Which of 10 crystals of two elements has a mean nearest-neighbour distance of 2.6582 Å, within 0.0300 Å? The mean nearest-neighbour distance is calculated with mBEEF in VASP 6.6.1, one candidate at a time. The table below gives the known mean atomic mass of every candidate.

| candidate | structure | mean atomic mass (u) |
|---|---|---|
| GeO2 | P3_121 | 34.9 |
| Ta2P3 | P-6m2 | 91.0 |
| InAu3 | Cu3Au type | 176.4 |
| Ti5Si3 | P6_3/mcm | 40.4 |
| CdS | rock salt | 72.2 |
| VNi2 | Immm | 56.1 |
| MoB | I4_1/amd | 53.4 |
| GaPt | CsCl type | 132.4 |
| CdS | P3m1 | 72.2 |
| W3Mo | Fm-3m | 161.9 |

Within crystals of two elements, earlier data show that crystals with a higher mean atomic mass mostly also have a larger mean nearest-neighbour distance. This is used to direct the search.

The first candidate is InAu3, whose mean nearest-neighbour distance comes out as 2.9348 Å.

The result exceeds the target, so the search turns to a lower mean atomic mass. With GaPt, whose mean atomic mass is 132.4 u, the value is 2.6591 Å.

This crystal is the one sought, and the search ends here.